The minimum direct gap of CdPbSeS (R3m) as a function of biaxial strain in the (10-10) plane

At which biaxial strain in the (10-10) plane does the minimum direct gap of CdPbSeS (R3m) come to 0.972 eV, within 0.005 eV? I answered this with revPBE calculations in GPAW 26.7.0. All structures come from an earlier relaxation with PBEsol, and I used them as they were. Runs can be done at -2, -1, 0, +1 and +2 % and at no other setting.

The first run, at +2 %, gave 1.025 eV. My first run used a setting at one end of the available range, and its value was already too high. That left only the settings on one side, so I ran +1 % next, which gave 0.998 eV. Following a straight line through the last two runs leads to about 0.0 %. The nearest available setting, 0 %, gave 0.973 eV. Since this lies within the tolerance, no further runs were needed. The search took three runs in total.